# Determination of the strain along [1-100] under uniaxial stress at which TiHgO3 (R-3c) attains a target minimum direct gap

The question addressed was at which strain along [1-100] under uniaxial stress the minimum direct gap of TiHgO3 (R-3c) attains 1.483 eV, within 0.004 eV. It was answered by PBE calculations performed with CP2K. The crystal structures had been relaxed beforehand with PBEsol. Runs are available at -2, -1, 0, +1 and +2 % only.

A first calculation was made at 0 %, yielding 1.466 eV. The first value lies below the target. To establish which way to proceed, a second run was carried out at -1 %. The result was 1.485 eV. This lies within the tolerance, and the search is ended.